At which biaxial strain in the (001) plane does the c-axis product of resistivity and mean free path of Ir (fcc) reach 3.836 ×10⁻¹⁶ Ω m², to within 0.040 ×10⁻¹⁶ Ω m²? Calculations with PBEsol in the unnamed plane-wave code can answer that. Here the choice is restricted: a run can be set up at -3, -1.5, +1.5 and +3 %, but nowhere else.

To begin with, a calculation at +3 % yields 4.094 ×10⁻¹⁶ Ω m². With the first run at a limit of the range and its value too high, the remaining candidates all lie on one side. Trying -1.5 % next gives 3.425 ×10⁻¹⁶ Ω m².

Going by a straight line through the last two runs, the target should be near +1.3 %. The nearest setting, +1.5 %, produces 3.863 ×10⁻¹⁶ Ω m². With that, the target of 3.836 ×10⁻¹⁶ Ω m² is met within the tolerance after three runs.

All the runs mentioned so far appear in the table below, listed in the order in which they were made.

| strain (%) | c-axis product of resistivity and mean free path (×10⁻¹⁶ Ω m²) |
|---|---|
| 3 | 4.094 |
| -1.5 | 3.425 |
| 1.5 | 3.863 |